Among 8 crystals of space group P3m1 that contain nitrogen, we seek one with a Fermi velocity of 2.037 ×10⁵ m/s within 0.050 ×10⁵ m/s. The calculations use LDA (VWN) as implemented in FLEUR, one candidate at a time. Before computing these properties, we relaxed each structure with PBEsol.

Each candidate is listed with its known mean atomic mass.

| candidate | mean atomic mass (u) |
|---|---|
| HfTiCN | 63.1 |
| ZrWN | 96.4 |
| TiMoN2 | 43.0 |
| TaNbN2 | 75.5 |
| TiVCN | 31.2 |
| TiNbCN | 41.7 |
| TaNbCN | 75.0 |
| TiTaCN | 63.7 |

Among crystals of space group P3m1 that contain nitrogen, those with a higher mean atomic mass mostly have a higher Fermi velocity, according to earlier results. The search uses this trend.

The first candidate is TiNbCN. Its Fermi velocity comes out as 2.472 ×10⁵ m/s.

The result is too high. We therefore pick a crystal with a lower mean atomic mass: TiVCN, at 31.2 u. It gives 2.008 ×10⁵ m/s.

With this result inside the tolerance, the search identifies this crystal and stops.